Matching a wanted volume per atom within crystals that contain fluorine: a computational search

Among 12 crystals that contain fluorine, we look for a volume per atom of 35.1 Å³, allowing 0.6 Å³. Candidates are calculated one after another with PBEsol in VASP 6.6.1. Each candidate's mean atomic mass is already available, as shown below.

| candidate | mean atomic mass (u) |
|---|---|
| Cs2BrF (R-3m) | 91.18 |
| CuF (wurtzite) | 41.27 |
| CaMgF4 (R-3m) | 23.40 |
| H4NF (F-43m) | 6.17 |
| ZnF2 (Pnnm) | 34.46 |
| Cs2TlF3 (P-6m2) | 87.87 |
| Cs3GaF6 (Fm-3m) | 58.24 |
| KCdCO3F (P-6m2) | 32.93 |
| InF (zinc blende) | 66.91 |
| MgF2 (Pa-3) | 20.77 |
| TlF (rock salt) | 111.69 |
| CuF (P6_3/mmc) | 41.27 |

In earlier results for crystals that contain fluorine, candidates with a higher mean atomic mass were mostly those with a larger volume per atom. This informs which one we try next.

The first result, for CuF (P6_3/mmc), is 13.4 Å³. The value is too low, and Cs2BrF, having a higher mean atomic mass of 91.18 u, is therefore examined. It gives 35.0 Å³. With 35.0 Å³, Cs2BrF reaches the target of 35.1 Å³. The search took two runs.